The aim is to identify which of 12 crystals that contain ruthenium has an elastic constant C12 of 160 GPa, within 4 GPa. The elastic constant C12 is calculated for one candidate at a time with PBEsol in the unnamed code. Earlier calculations provide the formation energy for every candidate, as shown below.

```
candidate           formation energy (eV/atom)
Fe7Ru (P-6m2)                           0.0015
Ru3Si2 (P-3m1)                         −0.3474
Al2CuRu3 (P4/mmm)                      −0.2380
RuGe2 (I4/mcm)                         −0.2005
TaCuRu2 (Heusler)                      −0.0770
PdRu3 (Cu3Au type)                      0.2295
Al2CuRu3 (P-3m1)                       −0.2568
Ru4W (I4/m)                             0.0553
Pt3Ru3W2 (P-6m2)                       −0.1968
CaRu2O6 (P-31m)                        −1.5012
Ti3Ru2W (P4/mmm)                       −0.4948
CoRuSi2 (P4/mmm)                       −0.5974
```

The choice of candidates is guided by earlier results for crystals that contain ruthenium, in which a higher formation energy mostly goes with a higher elastic constant C12.

Pt3Ru3W2 was calculated first and yielded 240 GPa. Since the value was above the target, CaRu2O6 was tried next, with a lower formation energy of −1.5012 eV/atom. The result was 135 GPa. As the last result is too low, Ti3Ru2W, with a higher formation energy (−0.4948 eV/atom), was calculated next and gave 161 GPa. The target of 160 GPa is thereby met within the tolerance, and this crystal is identified as the one sought.